Goal: find which of 10 crystals that contain lithium has a density of 3.39 g/cm³, within 0.20 g/cm³. We calculate the density one candidate at a time with PET-OMat-S in UPET. We already have the mean atomic mass for all candidates, listed here:

\begin{tabular}{lrr}
\hline
candidate & structure & mean atomic mass (u) \\
\hline
LiIn2AgTe4 & I-4 & 107 \\
SrLi2Ga & R-3m & 43 \\
Li3Bi & P6\_3/mmc & 57 \\
KLiMnS2 & I-4m2 & 33 \\
LiInS2 & R3m & 46 \\
Li18Si3Ge5 & P3m1 & 22 \\
LiDyPd4 & F-43m & 99 \\
Li2NbZnO4 & P-6m2 & 30 \\
NaLi2Bi & Heusler & 61 \\
LiScAuSn & F-43m & 92 \\
\hline
\end{tabular}

For crystals that contain lithium, past results show mean atomic mass and density mostly rising together: a higher mean atomic mass, a higher density. That steers the search. Starting with SrLi2Ga: 2.88 g/cm³. Below target. Next is Li3Bi, with a higher mean atomic mass (57 u). Result: 4.49 g/cm³. A straight line through the last two results puts the target at a mean atomic mass of about 47 u. Of those left, LiInS2 (46 u) is closest, and it gives 3.29 g/cm³. So this crystal is the one the search was after. Done after three runs.